Finding a crystal with a given mean nearest-neighbour distance among crystals of three elements

There are 10 crystals of three elements to choose from. The aim is a mean nearest-neighbour distance of 2.9358 Å, within 0.0300 Å. Candidates are calculated one after the other with MACE-MPA-0 in MACE. For every candidate, the mean atomic mass is already known. The table lists it.

| candidate | mean atomic mass (u) |
|---|---|
| In2TeSe (Fmmm) | 109.1 |
| TiGeO4 (I-4m2) | 30.7 |
| Pb5Se3S2 (C2/m) | 133.7 |
| Mn2CoNi2 (I4mm) | 57.2 |
| Al4CuAg (P4/mmm) | 46.6 |
| Ti2CuIr (P4/mmm) | 87.9 |
| Cs2TeI6 (Fm-3m) | 128.3 |
| Ga3BAs4 (P3m1) | 65.0 |
| Ni3Cu2Sn2 (C2/m) | 77.2 |
| TaCoMo (P3m1) | 111.9 |

We draw on earlier results for crystals of three elements. In these, a higher mean atomic mass usually comes with a larger mean nearest-neighbour distance. The search is guided accordingly. We begin with Pb5Se3S2. The result is 3.0375 Å. The value is too high. A lower mean atomic mass is called for, so Cs2TeI6 comes next (128.3 u). The result is 3.2750 Å. Against expectation, Cs2TeI6 moved away from the target. The mean atomic mass is a useful guide, but not a complete one. We proceed. Since the value lies above the target, we turn to Ti2CuIr, whose mean atomic mass is lower at 87.9 u. It gives 2.6686 Å. Drawing a straight line through the last two points, we expect the target at a mean atomic mass of roughly 105.7 u. We take In2TeSe (109.1 u), the nearest remaining. The result is 2.9305 Å. The search is complete after four runs. This is the crystal sought.